### Selecting among crystals that contain sulfur by their minimum direct gaps

The aim is to find, among 10 crystals that contain sulfur, one with a minimum direct gap of 1.2 eV to within 0.1 eV. I compute the minimum direct gap for one candidate at a time using G0W0@PBE in VASP. For the crystal structures, I relied on a prior relaxation performed with rev-vdW-DF2.

Below, the candidates are listed with their mean atomic mass, which is already known.

```
candidate         mean atomic mass (u)
Mo2TeSeS2 (P3m1)                  77.1
Mo2Te3S (P3m1)                   101.1
Al2SeS (P-6m2)                    41.2
MoS2 (P6_3/mmc)                   53.4
SnPbTeS (Pmn2_1)                 121.4
GaGe2BiS5 (P3m1)                  64.9
Sn2SeS (Pmn2_1)                   87.1
Ge4SeS3 (Pm)                      58.2
Ge4Se3S (Pmm2)                    69.9
B2CS (P3m1)                       16.4
```

In earlier results for crystals that contain sulfur, candidates with a higher mean atomic mass mostly showed a smaller minimum direct gap. I choose the next candidate accordingly.

A first calculation for MoS2 yields 2.2 eV.

With the result above the target, I move to Mo2TeSeS2, whose mean atomic mass of 77.1 u is higher. The calculation gives 1.6 eV.

A straight line through the last two results puts the target at a mean atomic mass of about 92.9 u. Of the remaining candidates, Sn2SeS (87.1 u) comes closest and gives 1.1 eV.

This crystal is the one sought, as its value is close enough to 1.2 eV to meet the tolerance.